My aim in this section is to find the pressure at which Sr2TiSnO6 (Fm-3m) attains a volume per atom of 12.107 Å³, to within 0.050 Å³. The calculations were done with PBE, using SIESTA 5.4.2. The available data are limited to the settings 0, 5, 10 and 15 GPa.

The run at 10 GPa, with which I began, gives 12.418 Å³. The value so far is too high. Since pressure lowers the volume per atom, I move to 15 GPa, which gives 12.127 Å³. This lies within the tolerance of the target, so I end the search here, after two runs.